# Screening crystals that contain boron for a target shear modulus

This search looked for a crystal among 12 crystals that contain boron whose shear modulus was 173 GPa to within 6 GPa. Each candidate was calculated separately with PET-MAD-S 1.6 in UPET.

Values of formation energy for each candidate, taken from earlier calculations, were as follows.

<table>
<tr><th>candidate</th><th>formation energy (eV/atom)</th></tr>
<tr><td>B2PN (P3m1)</td><td>-0.3107</td></tr>
<tr><td>Al3B2As3P2 (R3m)</td><td>-0.2602</td></tr>
<tr><td>AlGaBSb3 (P3m1)</td><td>0.0886</td></tr>
<tr><td>B5P2N3 (R3m)</td><td>-0.5166</td></tr>
<tr><td>VWB4 (Pmma)</td><td>-0.4321</td></tr>
<tr><td>WMoB4 (P-6m2)</td><td>-0.4085</td></tr>
<tr><td>B4PN3 (P3m1)</td><td>-0.7079</td></tr>
<tr><td>InBSbP (Pmm2)</td><td>0.1251</td></tr>
<tr><td>B6P5N (P31m)</td><td>-0.4306</td></tr>
<tr><td>InB2Sb3 (Imm2)</td><td>0.2762</td></tr>
<tr><td>LaYB4C4 (P4/m)</td><td>-0.5618</td></tr>
<tr><td>GaB3P4 (Cm)</td><td>-0.3357</td></tr>
</table>

Candidates were picked using a trend seen in earlier results for crystals that contain boron, where those with a higher formation energy mostly showed a lower shear modulus.

Starting with B2PN, the result was 162 GPa. Being too low, the value called for a crystal with a lower formation energy. GaB3P4, at -0.3357 eV/atom, was chosen and gave 111 GPa. The result for GaB3P4 did not follow the rule of thumb and moved away from the target. Formation energy was evidently not all that mattered, and further candidates were calculated. Since the last result fell short of the target, B5P2N3 was tried next, as its formation energy of -0.5166 eV/atom was lower. It gave 188 GPa. A straight line through the last two results put the target at a formation energy of about -0.4814 eV/atom. Of the remaining candidates, VWB4 came nearest, with -0.4321 eV/atom, and it gave 167 GPa. The tolerance was met with this crystal, and the search ended.